**Screening crystals of three elements by volume per atom**

Among 10 crystals of three elements, which one reaches a volume per atom of 11.559 Å³, within 0.600 Å³? Calculations with PBE in VASP go through them one at a time.

Already known for all candidates is the mean atomic mass, listed below.

```
candidate  structure  mean atomic mass (u)
TmNiSi         P2_13                 85.24
Ta2CrN3         Immm                 75.99
VInO4           Cmmm                 38.29
MnCuS2          R-3m                 45.65
Li2AgF3        P-3m1                 29.79
ZnCd3Se4        Pmm2                 89.81
YAl6Cu6         Immm                 48.62
Ga2Fe3Ag3       Pmmm                 78.82
Nd3Ni2Sn7       Cmmm                115.09
Ga3InAs4          Cm                 77.96
```

In earlier results for crystals of three elements, a larger volume per atom mostly came with a higher mean atomic mass, so the mean atomic mass serves as a guide.

Candidate one is ZnCd3Se4, and it gives 28.137 Å³. That is too high, so a crystal with a lower mean atomic mass is next: VInO4, whose mean atomic mass is 38.29 u. It gives 11.659 Å³. This crystal meets the target, so the search is done.